### Search among crystals that contain germanium for a target effective hole mass

Sought: one of 10 crystals that contain germanium with an effective hole mass of 0.8 mₑ, within 0.1 mₑ. Candidates are calculated one at a time with PBEsol in VASP.

For each candidate, the minimum direct gap from earlier calculations is:

| candidate | structure | minimum direct gap (eV) |
|---|---|---|
| GeSnO4 | P6_3 | 2.54 |
| Ag2GeO2 | C2/c | 1.39 |
| Si10Ge5Sn | P1 | 0.42 |
| GeC5 | P3m1 | 2.48 |
| Ca2SiGeO6 | Fm-3m | 2.10 |
| CsGeI2Cl | Pmm2 | 0.67 |
| Sr4GeTe4Se | R3m | 0.95 |
| Hf2NiPtGe2 | P-4m2 | 0.64 |
| ZrGe2SnO6 | I4mm | 2.50 |
| MgGeAsN | P3m1 | 0.98 |

Among crystals that contain germanium, those with a larger minimum direct gap have mostly had a larger effective hole mass in earlier results, and the search uses this.

Sr4GeTe4Se is calculated first and gives 0.5 mₑ.

The result lies below the target, so Ag2GeO2 is tried next, as its minimum direct gap is larger (1.39 eV). It gives 0.8 mₑ.

This meets the target within the tolerance, so the search ends here with this crystal.